This section determines the pressure that brings the lattice parameter a of GaCuSe2 (I-42d) to 5.59 Å, to within 0.01 Å, using PBEsol as implemented in GPAW. Calculations are available only at the settings 0, 2, 4 and 6 GPa.

Starting at 6 GPa, the calculation produces 5.46 Å. At this stage the value was too low. It is known that pressure usually shortens the lattice parameters. The search therefore turned to 2 GPa, and the result was 5.54 Å. From the last two runs, a linear estimate puts the target at roughly −0.5 GPa. At 0 GPa, the nearest setting available, the result is 5.59 Å. The run at 0 GPa gives 5.59 Å, which is close enough to 5.59 Å. The search ends after three runs.